Target: a density of 3.960 g/cm³ for Ba3Al2Si2 (Immm), with a tolerance of 0.020 g/cm³. The setting to vary is the biaxial strain in the (100) plane, and the calculations use PET-OMAD-S in UPET 0.3.1. The settings available for the runs are -3, -1.5, 0, +1.5 and +3 %, and no others.

We start at 0 % and get 4.099 g/cm³. The current value is too high. From physics, stretching a crystal usually lowers its density. That points us to +3 %, and the run gives 3.905 g/cm³. A straight line through the last two runs reaches the target at about +2.1 %. The nearest available setting is +1.5 %, which gives 3.995 g/cm³. The target of 3.960 g/cm³ lies between the results for +1.5 % and +3 %, which are neighbouring settings, but neither result is within the tolerance. The closest is +1.5 %, with 3.995 g/cm³. A straight line between the two results reaches the target at about +2.1 %.